The question for AlCo (CsCl type) is at which pressure its mean nearest-neighbour distance reaches 2.4240 Å, within 0.0030 Å. We answer it with r2SCAN calculations in the unnamed code. Only the settings 0, 5, 10 and 15 GPa are available for runs.

Our first calculation was done at 0 GPa. It gives 2.4449 Å. Our current value was too high. Physics helps here: pressure usually brings the atoms closer together. That fixes the side of the next setting, 10 GPa, and the run there gave 2.4079 Å. The last two runs define a straight line that crosses the target at about 5.6 GPa. At 5 GPa, the closest setting we can use, the result is 2.4255 Å. That meets the target of 2.4240 Å within the tolerance, which ends the search after three runs.